**Choice of the pressure for a given density of MgZn3S4 (Pm-3m)**

This section finds the pressure that gives MgZn3S4 (Pm-3m) a density of 4.871 g/cm³. The tolerance is 0.020 g/cm³. PBEsol calculations in VASP 6.6.1 are used. Only the settings 0, 2.5, 5, 7.5 and 10 GPa can be used.

We start at 0 GPa. The result is 4.464 g/cm³. The current result is too low. It is known that pressure raises the density. This points to 5 GPa, which gives 4.685 g/cm³. A straight line through the last two runs reaches the target at about 9.2 GPa. The nearest available setting is 10 GPa. It gives 4.876 g/cm³. This value is within the tolerance of the target. The search took three runs in total.